Searching crystals of three elements for a target band gap

This section identifies which of 15 crystals of three elements has a band gap of 0.51 eV, within 0.10 eV. We calculated candidates one by one with r2SCAN+rVV10 in VASP 6.6.1.

For each candidate, the table gives the known mean atomic mass.

```
candidate          mean atomic mass (u)
Ni8Si3Ge (Imm2)                   52.20
ZnBeS2 (P3m1)                     34.63
Pb2TeSe (P4/mmm)                 155.24
CaSnO3 (R-3)                      41.36
MoAsBr (R3m)                      83.59
Au2Ge2Te5 (P-3m1)                130.80
HfSnS4 (P3m1)                     70.91
GeSnSe2 (P2_1/c)                  87.32
GeSnS2 (Pmn2_1)                   63.86
NbW3Te8 (Pmm2)                   138.77
HfSi2C3 (P3m1)                    45.12
TiWO5 (I4mm)                      44.53
HfGeTe4 (Cmc2_1)                 126.92
LiInS2 (R-3m)                     46.47
CdSnS2 (R3m)                      73.81
```

We guided the choice by a trend seen in earlier results for crystals of three elements. Those with a higher mean atomic mass mostly show a smaller band gap.

We began with NbW3Te8, which gives 0.00 eV. The value is too low. The next candidate, Au2Ge2Te5, has a lower mean atomic mass of 130.80 u and gives 0.00 eV. The result falls short of the target. GeSnSe2, with its lower mean atomic mass of 87.32 u, gives 1.02 eV. The value is too high. The next candidate, HfGeTe4, has a higher mean atomic mass of 126.92 u and gives 0.48 eV. It is therefore the crystal we were looking for. The search took four runs.